**Choice of share of Ge replaced by Zr for a target lattice parameter a in Si3Ge3N8 (R-3m)**

At what share of Ge replaced by Zr does Si3Ge3N8 (R-3m) have a lattice parameter a of 5.946 Å, to within 0.010 Å? I find out with calculations in VASP, using revPBE. The available settings are limited to 0, 33.3, 66.7 and 100 %. No other settings can be run.

The run at 66.7 % comes first and gives 5.913 Å. The value is below the target. A single run does not tell me the direction, so I try 0 % next and get 5.697 Å. Since the last step led away from the target, the next run is at 100 %, on the other side. It gives 5.953 Å. This result lies close enough to 5.946 Å, and the search ends after three runs.